**Finding the pressure that gives ZrTiO4 (R-3m) a chosen density**

We want to know at which pressure the density of ZrTiO4 (R-3m) comes to 5.76 g/cm³, allowing a deviation of 0.01 g/cm³. Calculations with PBEsol in Quantum ESPRESSO 7.5 give the answer. The set of allowed settings is limited to 0, 1.5, 3 and 6 GPa.

We start at 0 GPa. This gives 5.64 g/cm³. We know that pressure raises the density. With the current value too low, this points to 3 GPa as the next setting, which gives 5.70 g/cm³. From the last two runs, a linear estimate gives about 6.0 GPa. The run at 6 GPa, the nearest setting available, yields 5.76 g/cm³. This meets the tolerance, and the search finishes.

For reference, the following table collects every run from this section in the order they were made.

| pressure (GPa) | density (g/cm³) |
|---|---|
| 0 | 5.64 |
| 3 | 5.70 |
| 6 | 5.76 |